At which strain along [001] under uniaxial stress does the uniaxial stress of Mg4Zn3O7 (Cm) come to 7.92 GPa, within 0.80 GPa? Calculations with rigid-ion Morse in LAMMPS give the answer. Keep in mind that runs exist for -3, -1.5, +1.5 and +3 % only.

The search begins with a run at -3 %. The result is -8.16 GPa. The value so far is too low. Since more stretching needs more tensile stress, the next run moves to -1.5 %, which gives -4.16 GPa. From a linear estimate based on the last two runs, the target should lie at about +3.0 %. Running at +3 %, the closest available setting, gives 8.46 GPa. With this result the target of 7.92 GPa is met, and the search ends.